## Finding the share of Se replaced by S that gives BeSe (zinc blende) the wanted mean nearest-neighbour distance

We looked for the share of Se replaced by S at which the mean nearest-neighbour distance of BeSe (zinc blende) comes to 2.1829 Å, give or take 0.0070 Å. All runs were done with PBE in VASP. Runs exist for 0, 25, 50, 75 and 100 % and for no other settings.

The first run, at 75 %, gives 2.1355 Å. The target is higher than that, but one point isn't enough to know which way to go. A run at 50 % gives 2.1581 Å. From the last two runs, a linear estimate gives roughly 23 %. The next run is at 25 %, the nearest available, and gives 2.1793 Å. That is within the tolerance, so the search stops here.

To keep track, the runs above are listed again in the table, in the same order in which they were made.

| share replaced (%) | mean nearest-neighbour distance (Å) |
|---|---|
| 75 | 2.1355 |
| 50 | 2.1581 |
| 25 | 2.1793 |